The question is at which biaxial strain in the (0001) plane the strain normal to the plane of WMoTeS3 (P3m1) reaches 0.527 %, within 0.100 %. Calculations with PBE+D3(BJ) in GPAW answer it. The set of accessible settings is limited to -3, -1.5, +1.5 and +3 %.

The first run is made at +1.5 %. It gives −0.658 %. The last result was too low. It follows from physics that a crystal that is stretched in a plane usually gets thinner across it. The search accordingly proceeds to −1.5 %. The run gives 0.525 %. This value is within the tolerance around the target of 0.527 %. The search is complete after two runs.